The task is to locate the biaxial strain in the (110) plane for which the minimum optical phonon frequency of RuSn2 (I4/mcm) equals 83.80 cm⁻¹, with a tolerance of 0.60 cm⁻¹. All runs use PET-OMAD-S in UPET. Calculations are available only at -2, -1, 0, +1 and +2 %, so the question can be answered only for these settings.

For the first run, at -1 %, the value obtained is 80.31 cm⁻¹. Because the value falls short of the target and one run gives no direction, the next calculation is made at -2 %, with the result 83.61 cm⁻¹. With this value inside the tolerance, no further runs are needed.